### Search among crystals that contain titanium for a specified density of states near the Fermi level

Among 9 crystals that contain titanium, the one with a density of states near the Fermi level of 0.933 states/eV per atom, within 0.030 states/eV per atom, was sought. The density of states near the Fermi level was calculated for one candidate at a time at the PBEsol level with VASP.

Below, the mean nearest-neighbour distance known from earlier calculations is tabulated for each of the candidates.

| candidate | mean nearest-neighbour distance (Å) |
|---|---|
| BaSrTiNbO6 (Pmmm) | 2.1569 |
| Ti3NbMoN5 (I4mm) | 2.1004 |
| TiTa2Ru3 (P4/mmm) | 2.6792 |
| HfTiTa2Si4 (R3m) | 2.5498 |
| TiTaNbRu3 (Amm2) | 2.6348 |
| Ti4MoAs4C (P3m1) | 2.4666 |
| Ba2TiMoO6 (P4/mmm) | 2.1562 |
| HfTiN2 (P4/nmm) | 2.1021 |
| TiNi (P4/mmm) | 2.5700 |

Candidates were selected with the help of earlier results for crystals that contain titanium, which show that a larger mean nearest-neighbour distance mostly coincides with a higher density of states near the Fermi level.

A value of 0.379 states/eV per atom was obtained for the first candidate, HfTiN2.

This result is too low, so a crystal with a larger mean nearest-neighbour distance was chosen next: Ti4MoAs4C, whose mean nearest-neighbour distance is 2.4666 Å. It gave 0.943 states/eV per atom.

Since this result lies within the tolerance, the search was concluded with this crystal.